What strain along [001] under uniaxial stress gives Sr2ZrSnO6 (I4/m) the transverse strain we want?

At which strain along [001] under uniaxial stress does the transverse strain of Sr2ZrSnO6 (I4/m) reach 0.253 %, give or take 0.050 %? Calculations with LDA in SIESTA can answer that. Only -1.6, -0.8, +0.8 and +1.6 % are available as settings for the runs.

We start at −1.6 % and get 0.476 %.

The value so far is too high. Since a crystal that is stretched in one direction usually shrinks across it, the next setting to try is −0.8 %, which gives 0.234 %. That is close enough, and the search ends.